Calculations with rigid-ion Morse, run in LAMMPS, can tell us at which biaxial strain in the (100) plane the density of ZnSiO3 (Imm2) comes to 5.26 g/cm³, within a tolerance of 0.02 g/cm³. The calculations can only be carried out at a fixed set of settings, namely -2.4, -1.2, 0, +1.2 and +2.4 %.

Starting at 0 %, the calculation returns 5.17 g/cm³.

It is known that stretching a crystal usually lowers its density. Because the result obtained so far is too low, the next run uses -1.2 %, and it yields 5.25 g/cm³. This result is within the tolerance, which brings the search to an end.